**Selecting a crystal from crystals that contain carbon by its density**

Which of 15 crystals that contain carbon has a density of 3.246 g/cm³, within 0.400 g/cm³? I calculate the density with WC in Quantum ESPRESSO, one candidate at a time.

For every candidate, the mean atomic mass is known in advance and given below.

```
candidate          mean atomic mass (u)
GeC2N4 (Pn-3m)                     21.8
TaVC2 (P-6)                        64.0
NaBC (P6_3/mmc)                    15.3
VC (rock salt)                     31.5
TiSiC2 (R3m)                       25.0
YNi2B2C (I4/mmm)                   40.0
TaNbC2 (P4/mmm)                    74.5
ZrC (rock salt)                    51.6
Hf3TaC4 (Pm-3m)                    95.6
Zr4CN3 (P4/mmm)                    52.4
SiC (zinc blende)                  20.0
TaWSiC (P3m1)                     101.2
YInCO (P6_3mc)                     57.9
LaNiC2 (Amm2)                      55.4
TaWCN (P-6m2)                      97.7
```

In earlier results for crystals that contain carbon, the density was mostly higher when the mean atomic mass was higher. This guides the search.

The first candidate is Zr4CN3, with a density of 7.187 g/cm³. That is too high, so I take a crystal with a lower mean atomic mass next: TiSiC2, whose mean atomic mass is 25.0 u. It gives 3.566 g/cm³. The result lies within the tolerance, so this crystal is the one sought.